# Locating the biaxial strain in the (0001) plane at which Al2AsP (R3m) attains a prescribed volume per atom

This section follows a search for the biaxial strain in the (0001) plane that gives Al2AsP (R3m) a volume per atom of 22.555 Å³, within 0.080 Å³, the volume per atom being calculated with r2SCAN in GPAW. Only the settings -2.4, -1.2, 0, +1.2 and +2.4 % are open to calculation, which means that the value in question has to be located within this fixed set.

At 0 %, the starting point, the result is 21.733 Å³. It is known that stretching a crystal usually gives it more volume. With the current value too low, this fixes the side on which the search must continue, and the run with +1.2 % returned 22.128 Å³. A linear estimate from the last two results places the target at about +2.5 %, so the next run is made at +2.4 %, the closest setting available, and gives 22.529 Å³. That is close enough to 22.555 Å³, so no further run is needed.